This section searches 12 crystals of space group R-3 for a volume per atom of 11.527 Å³, with a tolerance of 0.200 Å³. The volume per atom is calculated for each candidate in turn, with PBEsol in VASP.

The table below gives the mean atomic mass of every candidate, which is known in advance.

| candidate | mean atomic mass (u) |
|---|---|
| HfZnO3 | 58.4 |
| TaNbAg2O6 | 58.6 |
| Ba2TaBiO6 | 76.1 |
| CdFeC2O6 | 28.8 |
| TiSnO3 | 42.9 |
| Ti3CoS6 | 39.5 |
| La4Al3GaO12 | 44.9 |
| Ti3Ni4 | 54.1 |
| Nd2AlGaO6 | 48.1 |
| ZnCd3Se8 | 86.2 |
| La2CrFeO6 | 48.2 |
| Zn2SiSnO6 | 37.4 |

In earlier results for crystals of space group R-3, mean atomic mass and volume per atom have mostly risen together, a higher mean atomic mass going with a larger volume per atom. This helps decide which candidate to try. The calculation for Ti3Ni4, the first candidate, gives 12.636 Å³. To bring the value down, a crystal with a lower mean atomic mass is chosen: La2CrFeO6, at 48.2 u. It gives 11.592 Å³. Since the value is within the tolerance, this crystal is the answer, and no further crystals need to be checked.